## Finding the pressure at which LaPb3 (Cu3Au type) reaches a target mean nearest-neighbour distance

At which pressure the mean nearest-neighbour distance of LaPb3 (Cu3Au type) comes to 3.42 Å, within 0.01 Å, is settled here by calculations with PET-OMAD-S in UPET. Within this work, runs are possible at 0, 2, 4 and 8 GPa and at no other settings.

Starting at 0 GPa, the calculation gives 3.47 Å.

It is known that pressure usually brings the atoms closer together. With the present value too high, the next run therefore uses 2 GPa, which yields 3.42 Å. This is within the tolerance, so the search ends here.